## Matching a prescribed effective electron mass within a set of crystals that contain tantalum

Which of 12 crystals that contain tantalum has an effective electron mass of 0.41 mₑ, within 0.06 mₑ, is settled here by calculating the candidates one after another with PBEsol in VASP.

Values of the band gap, known from earlier calculations, are collected below for all candidates.

```
candidate,band gap (eV)
TaGaPb2N4 (P4mm),0.5
La2LuTaO7 (Cmmm),2.9
Li16Ta2As8O (R-3),1.7
LuYTaNbO8 (P2),3.5
Ba2LaTaO6 (R-3),3.6
TaTlF8 (Amm2),1.6
K2TaNbO6 (Fm-3m),1.8
LuYSc2Ta4O16 (C2),3.7
Ta2NbPO10 (Cm),2.2
TaMn2AlO6 (Fm-3m),1.1
LuHf2TaO8 (I-4),3.7
CaTa2O6 (P-31m),4.2
```

For crystals that contain tantalum, earlier results indicate that a larger band gap usually comes with a larger effective electron mass. The search uses this as a guide.

Starting with TaGaPb2N4, the calculation gives 0.19 mₑ.

To bring the value up, the next candidate is TaMn2AlO6, whose band gap is larger at 1.1 eV. The result is 0.27 mₑ.

The last two results, joined by a straight line, point to a band gap of about 2.1 eV. With 2.2 eV, Ta2NbPO10 comes closest of the remaining candidates. Its result is 1.01 mₑ.

According to a linear estimate from the last two results, the target lies at a band gap of about 1.3 eV. Among those left, TaTlF8 is nearest (1.6 eV) and gives 0.45 mₑ.

The tolerance is satisfied, which identifies this crystal as the one the search was looking for.